In this example we ask at which biaxial strain in the (0001) plane the minimum direct gap of BN (P-6m2) reaches 3.734 eV, within 0.020 eV. We answer the question with calculations using GFN1-xTB in tblite. It should be kept in mind that runs are possible at -3, -1.5, 0, +1.5 and +3 % and at no other settings.

A first calculation is made at 0 %. The result is 3.972 eV. The value is above the target, but one run alone does not show which way to move. A second run at -1.5 % yields 4.092 eV. The last two runs define a straight line, which crosses the target at approximately +3.0 %. At the nearest available setting, +3 %, we obtain 3.739 eV. The result meets the target of 3.734 eV within the tolerance, and no further runs are needed.